Runs with PBE0@PBE in GPAW determine the biaxial strain in its plane at which Bi2Te2Se (single layer) has a minimum direct gap of 2.15 eV, within 0.01 eV. The crystal structures come from an earlier relaxation with a different method, PBEsol. Runs are possible at 0, +0.8, +1.6 and +2.4 % only.

Starting at +1.6 %, the calculation gives 2.18 eV. This is above the target. One run does not show which way to move, so a second run follows at +0.8 %. It gives 2.22 eV.

A linear estimate from the last two runs puts the target near +2.20 %. The run at +2.4 %, the closest setting available, gives 2.13 eV. Between the neighbouring settings +1.6 % and +2.4 % the result passes 2.15 eV, yet neither setting reaches the tolerance. The search reports +2.4 % as the closest, with 2.13 eV, and estimates from a straight line that the target lies at about +2.08 %.